At which strain along [0001] under uniaxial stress does the volume per atom of CuAuSn2 (P-3m1) reach 20.6 Å³, within 0.1 Å³? Calculations with PBEsol in GPAW are used to answer this question. Within this study, a crystal can be computed at -3, -1.5, 0, +1.5 and +3 % only.

A first calculation at 0 % yields 20.3 Å³.

It is well established that stretching a crystal usually gives it more volume. As the current result was too low, the setting +3 % was the sensible next choice, and it returned 20.6 Å³. That is close enough to the target of 20.6 Å³, so the search stops after two runs.